Among 12 crystals that contain vanadium, I searched for one with a mean nearest-neighbour distance within 0.0400 Å of 2.5772 Å, calculating the candidates one at a time with PBE+D3(BJ) in the unnamed code.

The known mean atomic mass of the candidates is as follows.

| candidate | structure | mean atomic mass (u) |
|---|---|---|
| VS2 | R-3m | 38.35 |
| VFeSe2S2 | P-6m2 | 54.81 |
| TiVZn6 | P4/mmm | 61.39 |
| VCoSe2S2 | P-6m2 | 55.32 |
| VSnPbC | Pmm2 | 97.22 |
| Nb3VSe8 | P3m1 | 80.12 |
| VPSe2S2 | P3m1 | 50.66 |
| V2O5 | Pmmn | 25.98 |
| V2Te2SeS | P3m1 | 78.02 |
| ScVTe2Se2 | P-6m2 | 84.84 |
| LiV2O5 | Pmmn | 23.60 |
| YVTe2Se2 | P-6m2 | 92.17 |

For crystals that contain vanadium, earlier results indicate that a higher mean atomic mass mostly goes with a larger mean nearest-neighbour distance, and I chose the candidates with this in mind. For the first candidate, VFeSe2S2, the mean nearest-neighbour distance is 2.3668 Å. That is too low, so I turned next to a crystal with a higher mean atomic mass: V2Te2SeS, whose mean atomic mass is 78.02 u. It gives 2.5009 Å. A straight line through the last two results puts the target at a mean atomic mass of about 91.23 u. Of the remaining candidates, YVTe2Se2 comes nearest, at 92.17 u. It gives 2.7775 Å. A straight line through the last two results puts the target at a mean atomic mass of about 81.92 u. Of the remaining candidates, Nb3VSe8 comes closest (80.12 u), and it gives 2.5660 Å. This crystal meets the target of 2.5772 Å, and I ended the search here.